The aim is to find, among 12 point defects in crystals that contain tungsten, one with a change in volume per atom of 1.270 % (tolerance 0.200 %). Candidates are calculated one by one using PBE+D3(BJ) in VASP 6.6.1.

Earlier calculations give the following values of distance to the site's neighbours for the candidates:

| candidate | crystal structure | defect | mean distance to neighbours (Å) |
|---|---|---|---|
| WMoTe2S2 | P3m1 | 25% Sb | 2.824 |
| WMoSeS3 | P3m1 | P-doped, cell of 36 atoms | 2.430 |
| NbW3S8 | Imm2 | 12.5% Cl | 2.477 |
| WMoS4 | R3m | P-doped, +1% biaxial strain in the (0001) plane, cell of 24 atoms | 2.423 |
| TaWSe4 | P-6m2 | As-doped, cell of 24 atoms | 2.550 |
| TaWSe2S2 | P3m1 | P-doped, cell of 36 atoms | 2.436 |
| TaWS4 | P-6m2 | V-doped, +1% biaxial strain in the (0001) plane, cell of 24 atoms | 2.397 |
| W4TeSe7 | Pm | 12.5% Bi | 2.855 |
| WMoTeSe3 | P3m1 | I-doped, cell of 36 atoms | 2.775 |
| TaNbW2Se8 | Pmm2 | Bi-doped, cell of 24 atoms | 3.024 |
| WS2 | P6_3/mmc | V-doped, cell of 24 atoms | 2.351 |
| NbWTeSe3 | P3m1 | Sb-doped, cell of 24 atoms | 2.747 |

For point defects in crystals that contain tungsten, earlier results link a larger distance to the site's neighbours to a larger change in volume per atom in most cases, so candidates were chosen with this in mind.

Starting with WMoTe2S2 with 25% Sb, the calculated change in volume per atom is 3.253 %. As the result exceeds the target, the next candidate has a smaller distance to the site's neighbours. As-doped TaWSe4 (2.550 Å) yields −0.759 %. On a linear estimate the target corresponds to a distance to the site's neighbours of about 2.689 Å. Among those left, Sb-doped NbWTeSe3 lies closest with 2.747 Å. Its result is 0.107 %. Too low. Moving to a larger distance to the site's neighbours, the search takes I-doped WMoTeSe3, at 2.775 Å, which returns 1.247 %. This crystal is therefore the one sought, and the search ends here.